We calculate the maximum zone-centre phonon frequency without LO shift of WGe2 (I4/mmm) with CHGNet 0.3.0 in the chgnet package at several values of the biaxial strain in the (100) plane until it equals 199.7 cm⁻¹ within 1.0 cm⁻¹. Runs are possible only at -0.5, 0, +0.5 and +1 %.

A first run at +0.5 % yields 191.8 cm⁻¹.

This is too low. To find the direction, a second run at 0 % gives 200.0 cm⁻¹.

This is within the tolerance of the target, so the search ends.